# TaNb2C3 (Immm): the strain along [001] under uniaxial stress for a given volume per atom

The question is which strain along [001] under uniaxial stress brings the volume per atom of TaNb2C3 (Immm) to 11.191 Å³ within 0.007 Å³. It is answered by runs with rev-vdW-DF2 in CP2K. Runs are possible only at -2.25, -1.5, -0.75 and 0 %.

The search starts at −1.5 %. The result is 11.145 Å³.

So far the value is too low. It is known that stretching a crystal usually gives it more volume. This points to 0 % as the next setting. The result is 11.233 Å³.

A straight line through the last two runs reaches the target near −0.72 %. The nearest available setting is −0.75 %, which gives 11.189 Å³.

This is within the tolerance of the target. The search ends with three runs in total.